Setting the mean nearest-neighbour distance of Y2FeCo3B4 (C222) by adjusting the strain along [001] under uniaxial stress

This search targets a mean nearest-neighbour distance of 2.1615 Å (within 0.0006 Å) for Y2FeCo3B4 (C222) by varying the strain along [001] under uniaxial stress. All runs use PBEsol in GPAW 26.7.0. I could only run calculations at 0, +1.2, +2.4 and +3.6 %, so the answer is restricted to these settings.

The initial run at 0 % gives a value of 2.1574 Å. At this point my result was too low. It is known that stretching a crystal usually moves its atoms apart, so the next setting I chose was +2.4 %, and it yielded 2.1626 Å. I take +1.2 % next, between 0 % and +2.4 %, whose results lie on either side of the target. It gives 2.1598 Å. I end this search without a suitable setting. The target of 2.1615 Å falls between the results of the neighbouring settings +1.2 % and +2.4 %, and both lie outside the tolerance. The better of them is +2.4 %, giving 2.1626 Å. A straight-line estimate between them puts the target near +1.9 %.